Matching a target density within a set of crystals of space group P6_3/mmc

Which of 15 crystals of space group P6_3/mmc has a density of 10.23 g/cm³, within 0.30 g/cm³? We calculate the density one candidate at a time with revPBE in VASP. The candidates and their mean atomic mass, which is known in advance, are as follows.

| candidate | mean atomic mass (u) |
|---|---|
| As | 75 |
| Be | 9 |
| Rh | 103 |
| Ni | 59 |
| Bi | 209 |
| Zr | 91 |
| La | 139 |
| Pd | 106 |
| Ta | 181 |
| Hf | 178 |
| Ru | 101 |
| Tl | 204 |
| Nb | 93 |
| Co | 59 |
| Cu | 64 |

We let earlier results for crystals of space group P6_3/mmc guide the choice. In those, the ones with a higher mean atomic mass mostly have a higher density.

The first candidate is Ni, with a density of 8.74 g/cm³. The value falls short, so we look for a higher mean atomic mass. Zr has 91 u and gives 6.35 g/cm³. The result for Zr moved away from the target, against the rule of thumb, so the mean atomic mass is not all that counts. The search goes on. With the result below the target, the next choice is La, which has a higher mean atomic mass of 139 u. Its result is 5.97 g/cm³. With La, the result went the wrong way, so the mean atomic mass clearly is not the whole story. We keep searching. Since the result is below the target, we pick a crystal with a higher mean atomic mass, namely Bi (209 u). It gives 10.73 g/cm³. Drawing a straight line through the two latest results suggests a mean atomic mass of about 202 u. The closest remaining candidate is Tl (204 u), which gives 10.34 g/cm³. This is close enough, so the search ends with this crystal after five runs.